### Matching a target elastic constant C44 within a set of crystals of three elements

Here we search among 15 crystals of three elements for a crystal with an elastic constant C44 of 86.7 GPa, give or take 3.0 GPa. Each candidate is calculated separately with PET-OMat-S+D3(BJ) in UPET. The volume per atom of each candidate is already known from earlier calculations, and the table below lists it.

```
candidate  structure  volume per atom (Å³)
GaInS2          P3m1                 23.72
K2SnBr6        Fm-3m                 32.81
Zr3Si3N8         P-6                 13.46
Ca6GeO8        Fm-3m                 13.91
YSc5N6        P4/mmm                 11.80
Y2InN3         P-3m1                 13.79
ZnAl2Se4         I-4                 23.56
Cd6Te5Se        P31m                 33.64
Al5Sb2P3       I-4m2                 23.46
Li2MnF6     P4_2/mnm                 10.40
Au3SbS3          R3c                 21.39
LuVS4       I4_1/amd                 22.52
Zr3HfSe8       P-3m1                 24.35
Ga8Se5S3        P3m1                 23.30
Zn4TeSe3       P-43m                 24.03
```

Earlier results for crystals of three elements show that those with a larger volume per atom mostly have a lower elastic constant C44, and we can use this to guide our choice.

Our first choice is LuVS4. Its elastic constant C44 turns out to be 24.6 GPa. To bring the value up toward the target, we pick a crystal with a smaller volume per atom, namely YSc5N6 with 11.80 Å³. It yields 151.2 GPa. Since the result is too high, the next candidate should have a larger volume per atom. Au3SbS3, at 21.39 Å³, gives 26.2 GPa. That falls short of the target, so we move to a smaller volume per atom and calculate Y2InN3 (13.79 Å³). The result is 85.3 GPa. This crystal therefore meets the target of 86.7 GPa within the tolerance, and the search stops after four runs.